# Finding a crystal with a target volume per atom among crystals of four elements

The task is to pick out, from 13 crystals of four elements, one that has a volume per atom of 12.5 Å³ within 0.7 Å³. We calculate the volume per atom for a single candidate at a time with MACE-MPA-0+D3(BJ), run in MACE 0.3.16. The following table lists the candidates together with their mean atomic mass, which is already known.

```
candidate    structure  mean atomic mass (u)
MgScGaO4           R3m                  29.0
Ba6SiSnO10       I-42m                  62.8
Al2HgSiO6        P-3m1                  37.9
Y2ZrZnO6        P2_1/c                  43.0
TaNbAl2O8           P2                  38.0
AgSbH4O4          P2/m                  29.8
SiGeSn2O8           P3                  38.8
SbAs3Te4Se2         Pm                 101.5
Zn2Cd2Te3Se       Fmm2                 102.2
LuScBr2O2         P4mm                  68.6
Sr2TaGaO6         I4/m                  52.2
W3MoTe3Se5          Pm                 118.8
AlGaInP3        C222_1                  50.7
```

Earlier work on crystals of four elements shows a trend that helps here, since a higher mean atomic mass tends to come with a larger volume per atom. Following this trend, we can pick the next candidate more sensibly.

The first candidate is MgScGaO4, and the calculation gives a volume per atom of 11.4 Å³.

The result is too low. Following our rule, we turn to Al2HgSiO6, which has a higher mean atomic mass of 37.9 u, and obtain 11.0 Å³.

The result for Al2HgSiO6 has moved away from the target, against our rule of thumb, which shows that the mean atomic mass is not all that matters. We continue the search from here. Since the result is too low, the next candidate should have a higher mean atomic mass. Y2ZrZnO6, at 43.0 u, gives 12.5 Å³.

This crystal therefore meets the target of 12.5 Å³ within the tolerance, and the search stops after three runs.